Which of the films that contain indium has the wanted ionisation energy

Among 9 films that contain indium, we look for one with an ionisation energy of 4.918 eV, within 0.030 eV. The ionisation energy is calculated for one candidate at a time with PBE in GPAW. Here is the mean nearest-neighbour distance for each candidate, as found in earlier calculations.

| candidate | crystal structure | film | mean nearest-neighbour distance (Å) |
|---|---|---|---|
| ScInS3(10-10) | P6_3/mmc | 14.4 Å | 2.526 |
| InBiO3(100) | Pnma | 12.2 Å | 2.169 |
| In2AsP(11-20) | P3m1 | 4.3 Å | 2.540 |
| InAs(110) | zinc blende | 4.4 Å | 2.618 |
| KInI2(010) | – | 12 Å, K at the surface | 3.351 |
| Al2GaIn2As5(010) | Cm | 4.2 Å | 2.472 |
| Ga5InAs6(010) | Cm | 12.4 Å | 2.498 |
| InP(110) | zinc blende | 8.4 Å | 2.550 |
| In2SbAs(11-20) | P3m1 | 9.0 Å | 2.700 |

In earlier results for films that contain indium, the mean nearest-neighbour distance and the ionisation energy have mostly moved in opposite directions, so that a larger mean nearest-neighbour distance meant a lower ionisation energy. The search follows this trend.

First in line is InBiO3(100), with a result of 5.796 eV.

The result is above the target. Turning to a crystal with a larger mean nearest-neighbour distance, we pick InAs(110) (2.618 Å) and get 4.998 eV.

A straight line through the last two results puts the target at a mean nearest-neighbour distance of about 2.663 Å. Of the candidates left, In2SbAs(11-20) comes nearest (2.700 Å), and it gives 4.898 eV.

This is close enough to the target of 4.918 eV, so this crystal is the one the search was looking for, found after three runs.